Using VASP with r2SCAN, we search for the share of As replaced by Sb at which the lattice parameter c of Al4AsP3 (R3m) equals 38.59 Å to within 0.05 Å. Only the following settings can be computed: 0, 33.3, 66.7 and 100 %.

A first run at 0 % gives a value of 38.27 Å.

Since the first run sat at an extreme setting and gave too low a value, only one direction is left to search. The next run used 33.3 %. It gave 38.57 Å. That lies close enough to the target of 38.59 Å, and the search is complete after two runs.